# Screening single layers for a target ionisation energy

Target: an ionisation energy of 4.78 eV, within 0.10 eV, among 9 single layers. Each candidate is calculated with WC in GPAW, one after the other. The crystal structures were relaxed beforehand with a different method, rev-vdW-DF2.

The following table lists the band gap for each candidate, taken from earlier calculations.

```
candidate,band gap (eV)
CdMoTeO6,3.0
GaSe,1.9
SnBiSbTe4,0.7
As3H5O10,3.4
MoTe2,1.1
GeSe,1.1
WTe2,1.1
Ge2SeS,1.2
WSe2,1.6
```

Earlier results for single layers show that those with a larger band gap mostly have a higher ionisation energy. The search uses this to choose the next candidate.

1. Calculation of GeSe comes first and gives 4.62 eV.
2. Since the value is below the target, a crystal with a larger band gap is chosen next. This is Ge2SeS, at 1.2 eV, and it gives 4.69 eV.

The result is close enough to the target, and the search stops at this crystal.